**Which of the sheets that contain zirconium has the wanted ionisation energy**

One of 11 sheets that contain zirconium is to be found whose ionisation energy is 6.332 eV, to within 0.040 eV. PBE+D3(BJ) calculations in VASP treat one candidate at a time.

Known mean nearest-neighbour distances of the candidates, from earlier calculations:

```json
[
  {"candidate": "Zr2Hf3S10", "form": "single layer", "mean nearest-neighbour distance (Å)": 2.545},
  {"candidate": "ZrHfSe4", "form": "3 layers", "mean nearest-neighbour distance (Å)": 2.671},
  {"candidate": "ZrSnSe3S", "form": "single layer", "mean nearest-neighbour distance (Å)": 2.621},
  {"candidate": "Zr3Se2S4", "form": "2 layers", "mean nearest-neighbour distance (Å)": 2.578},
  {"candidate": "ZrSe2", "form": "5 layers", "mean nearest-neighbour distance (Å)": 2.706},
  {"candidate": "ZrHf2S6", "form": "4 layers", "mean nearest-neighbour distance (Å)": 2.539},
  {"candidate": "ZrHfSeS3", "form": "single layer", "mean nearest-neighbour distance (Å)": 2.563},
  {"candidate": "ZrNCl", "form": "single layer", "mean nearest-neighbour distance (Å)": 2.337},
  {"candidate": "Zr2HfSe6", "form": "single layer", "mean nearest-neighbour distance (Å)": 2.676},
  {"candidate": "Zr2TiSe5S", "form": "single layer", "mean nearest-neighbour distance (Å)": 2.576},
  {"candidate": "Zr3HfSe8", "form": "2 layers", "mean nearest-neighbour distance (Å)": 2.596}
]
```

Since earlier results for sheets that contain zirconium mostly pair a larger mean nearest-neighbour distance with a lower ionisation energy, the search is guided by the mean nearest-neighbour distance. The search starts with Zr2HfSe6, which gives 5.500 eV. The value falls short of the target, so the choice moves to a smaller mean nearest-neighbour distance. Zr2Hf3S10 (2.545 Å) gives 6.349 eV. That is the crystal we were looking for, found after two runs.